Finding the strain along [1-100] under uniaxial stress that gives CaMg9Co2 (P6/mmm) a target uniaxial stress

The question is at which strain along [1-100] under uniaxial stress the uniaxial stress of CaMg9Co2 (P6/mmm) reaches -0.471 GPa, within 0.040 GPa. This is answered by calculations with CHGNet 0.3.0 in the chgnet package. Runs can only be performed at the following settings: -1.6, -0.8, +0.8 and +1.6 %.

Starting at +1.6 %, the result is 0.334 GPa. The value so far is too high. Since more stretching needs more tensile stress, the next run uses +0.8 %, which gives 0.230 GPa. The direction was correct but the step was too short. At -0.8 %, further along, -0.264 GPa is obtained. A straight line through the last two runs reaches the target at about -1.47 %. The nearest available setting is -1.6 %, which gives -0.472 GPa. The result is close enough to the target of -0.471 GPa, and four runs were needed in total.